### Screening crystals that contain tungsten for a target maximum zone-centre phonon frequency without LO shift

Task: find which of 10 crystals that contain tungsten has a maximum zone-centre phonon frequency without LO shift of 689 cm⁻¹, within 20 cm⁻¹. The maximum zone-centre phonon frequency without LO shift is calculated for one candidate at a time with r2SCAN in VASP. The table lists the mean nearest-neighbour distance for each candidate, taken from earlier calculations.

| candidate | mean nearest-neighbour distance (Å) |
|---|---|
| TiWC (P3m1) | 2.119 |
| AlW (WC type) | 2.757 |
| HfWSi (P3m1) | 2.544 |
| BaWO3 (cubic perovskite) | 2.193 |
| WSi2 (I4/mmm) | 2.591 |
| WSi2 (P6_222) | 2.562 |
| WSi3C4 (P3m1) | 1.913 |
| WPb2 (P6_222) | 2.964 |
| WSn2 (P6_222) | 2.900 |
| WSi2 (P4/mmm) | 2.419 |

Among crystals that contain tungsten, earlier results show that a larger mean nearest-neighbour distance mostly goes with a lower maximum zone-centre phonon frequency without LO shift. This guides the choice of candidates.

1. First, WSi2 (I4/mmm) is calculated. Its maximum zone-centre phonon frequency without LO shift is 452 cm⁻¹.
2. Next, with a smaller mean nearest-neighbour distance: BaWO3 (2.193 Å), giving 576 cm⁻¹.
3. This is too low, so the next candidate has a smaller mean nearest-neighbour distance: WSi3C4, with 1.913 Å. It gives 843 cm⁻¹.
4. The last two results give a linear estimate of about 2.074 Å for the mean nearest-neighbour distance, so TiWC, at 2.119 Å, is next. It gives 677 cm⁻¹.

The search stops here, since this crystal matches 689 cm⁻¹.